### Screening crystals of four elements for a set value of minimum direct gap

Using HSE06@PBE in GPAW 26.7.0, we calculate the minimum direct gap of 12 crystals of four elements one by one until one reaches 4.1 eV within 0.1 eV. Relaxation of the structures was done earlier, with PBE.

For guidance, the table gives the mean atomic mass of every candidate, already known.

\begin{tabular}{lr}
\hline
candidate & mean atomic mass (u) \\
\hline
MgNb2Pb3O9 (P-3m1) & 65.05 \\
RbNaHI (P4mm) & 59.09 \\
ZrHfGe2O6 (P4/mmm) & 51.10 \\
NaAgBrCl (R3m) & 61.55 \\
AlIn2SbP2 (I-4m2) & 73.39 \\
GaInAsP (Pmc2\_1) & 72.61 \\
Zn3CdTe2S2 (P-4m2) & 78.48 \\
BaZrAg2Te4 (Cmm2) & 119.34 \\
KZr2BiO6 (P4/mmm) & 52.65 \\
HfGeSn2N4 (Cm) & 68.07 \\
LaMg2TaO6 (R-3) & 46.45 \\
ZrHfPb2O6 (P4mm) & 78.01 \\
\hline
\end{tabular}

For crystals of four elements, earlier results link a higher mean atomic mass mostly to a smaller minimum direct gap. The next candidate is chosen accordingly. The first calculation, for HfGeSn2N4, gives 2.3 eV. Below target. The next candidate, LaMg2TaO6, has a lower mean atomic mass of 46.45 u and gives 6.1 eV. A straight line through the last two results puts the target at a mean atomic mass of about 57.83 u. Of the remaining candidates, RbNaHI comes nearest (59.09 u) and gives 4.6 eV. This is too high, so next is a crystal with a higher mean atomic mass: MgNb2Pb3O9, with 65.05 u. It gives 4.1 eV. This is the crystal that was looked for, and the search ends.